I wanted to find the share of Te replaced by Se at which the mean nearest-neighbour distance of MoTe2 (single layer) reaches 2.56 Å, within 0.01 Å, using WC calculations in Quantum ESPRESSO 7.5. Only the settings 0, 33.3, 66.7, 83.3 and 100 % are open to me for calculations.

I began with a run at 100 %, which gave 2.52 Å. I started at the end of the available range and got a value that was too low. That leaves only the settings on one side, and I continued with 66.7 %, which gave 2.56 Å. The result lies within the tolerance of the target, so no further runs are needed.